At which biaxial strain in the (100) plane does the volume per atom of LiAgBrCl (P4/mmm) come to 22.70 Å³, within 0.05 Å³? Calculations with MACE-MPA-0 in MACE 0.3.16 are used to answer this. The available settings were limited to -2.4, -1.2, 0, +1.2 and +2.4 %.

The first run, at 0 %, gives 22.20 Å³.

With the value too low, the choice of the next setting follows from the fact that stretching a crystal usually gives it more volume. It is +2.4 %, with a result of 22.72 Å³.

Here the target of 22.70 Å³ is met within the tolerance, after two runs in total.